# Finding the shear strain between [110] and [001] that gives CsPbBr3 (cubic perovskite) the wanted minimum direct gap

For CsPbBr3 (cubic perovskite) I looked for the shear strain between [110] and [001] that gives a minimum direct gap of 1.421 eV, accepting a deviation of up to 0.004 eV. The calculations were done with PBEsol in VASP. My runs are limited to 0, +1.8, +3.6 and +5.4 %.

A first calculation at +3.6 % yields 1.367 eV. The value is below the target. With only one point I cannot tell which way to move, so I ran a second calculation at +5.4 %, which gives 1.339 eV.

A linear estimate from the last two points puts the target near +0.1 %. I ran the closest setting, 0 %, and got 1.423 eV. The result is within tolerance of the target, so no further runs are needed. Total: three runs.